Among 10 crystals of three elements, the search looks for one with a Debye temperature of 290 K, within 10 K. Each candidate is calculated separately with MACE-MPA-0 in MACE. Earlier calculations give the volume per atom of each candidate, listed below.

```
candidate  structure  volume per atom (Å³)
Ga2CoNi         P4mm                 12.21
VCoN2           R-3m                  8.25
In2AsP         F-43m                 28.10
TiNbCo6        P-6m2                 12.07
Si3GeC2        I-4m2                 13.31
Y3InO6            Pc                 14.06
MnFeNi2        I-4m2                 11.64
Si2Ge3Sn          Cm                 23.97
Zr3GeSn2          Cm                 21.92
ScInN2          Pmm2                 12.21
```

The choice of candidate follows a trend from earlier results for crystals of three elements: where the volume per atom is larger, the Debye temperature is mostly lower. For ScInN2, the first candidate, the result is 582 K. To lower the result, the search moves to a larger volume per atom, choosing In2AsP (28.10 Å³). Its result is 242 K. Linear estimate from the last two results: a volume per atom of about 25.86 Å³. Nearest candidate left: Si2Ge3Sn, with 23.97 Å³, giving 296 K. This crystal meets the target of 290 K, found after three runs.